The minimum direct gap of FeAsS (P2_1/c) depends on the biaxial strain in the (100) plane. We seek the setting that gives 0.925 eV, within 0.002 eV, using calculations with PBEsol in VASP. The admissible settings for a run are -2, -1, 0, +1 and +2 %. No other values can be treated.

The first run, at +2 %, gives 0.839 eV. The first run was placed at one end of the range of settings, and its result came out too low. Only settings on one side are left to try, so the search moves to 0 %, which gives 0.906 eV. A linear estimate from the last two results places the target near −0.6 %. We therefore run at −1 %, the nearest setting available, and obtain 0.918 eV. From a linear estimate based on the last two runs, the target should be reached at about −1.6 %. The run at −2 %, the nearest possible setting, gives 0.924 eV. The result is within the tolerance, so the target of 0.925 eV is met and no further runs are needed.